Adjusting the pressure to reach a required effective hole mass of W2TeSe3 (P3m1)

The question is at which pressure the effective hole mass of W2TeSe3 (P3m1) reaches 0.88 mₑ, within 0.01 mₑ. This is answered by calculations with LDA in SIESTA 5.4.2. The crystal structures had been relaxed beforehand with rev-vdW-DF2, a different method from the one used here. Only a fixed set of settings can be used for the runs, namely 0, 2, 4 and 8 GPa.

The initial run was done at 0 GPa and yields 1.01 mₑ.

4 GPa was taken next, giving 0.88 mₑ. This follows because the first run, made at an extreme setting, was too high, so only settings on one side were left. That lies within the tolerance, and no further runs were needed.